Using MACE with MACE-MPA-0, we search for the share of Ag replaced by Au at which the density of ZnAg (CsCl type) equals 12.82 g/cm³ within 0.20 g/cm³. Calculations can only be run at the following settings: 0, 12.5, 62.5, 87.5 and 100 %.

The first calculation is made at 0 % and gives 8.94 g/cm³. At the extreme setting the value is too low. With no setting further out to try, the search has to continue on the opposite side, and 12.5 % is the next candidate. Its result is 9.52 g/cm³. From a straight line through the two most recent points, the target lies near 84 %. At 87.5 %, the nearest available setting, the result is 12.92 g/cm³. The target of 12.82 g/cm³ is met within the tolerance, and the search ends here.

All of the runs mentioned in this section are set out in the table below, in order of when they were carried out.

| share replaced (%) | density (g/cm³) |
|---|---|
| 0 | 8.94 |
| 12.5 | 9.52 |
| 87.5 | 12.92 |